Our task is to find the strain along [001] under uniaxial stress that brings the transverse strain of Ti2V2Mn2FeCo (P4mm) to −0.22 %, within 0.05 %. Each trial is a calculation with PBEsol, run in VASP. The available settings are limited to -2, -1, +1 and +2 %. Other settings cannot be computed.

A first calculation at −2 % gives 0.50 %. Here the result is too high. Since a crystal that is stretched in one direction usually shrinks across it, we can tell where to look rather than guess. The next run uses +1 %, and it yields −0.25 %. We are now within the tolerance, and the search is complete.